# Progress report: biaxial strain in the (001) plane and the strain normal to the plane of ThO2 (fluorite)

This part concerns ThO2 (fluorite). Using SevenNet-l3i5 calculations in SevenNet 0.13.0, I search for the biaxial strain in the (001) plane at which its strain normal to the plane is 1.239 %, give or take 0.100 %. Runs are possible only at -2, -1, +1 and +2 %, so the answer has to come from these settings.

I started at -1 %, which gives 0.609 %.

The value so far was too low. Since a crystal that is stretched in a plane usually gets thinner across it, I moved to -2 %, on the side this points to, and obtained 1.244 %.

With that, the target of 1.239 % is met within the tolerance, after two runs in total.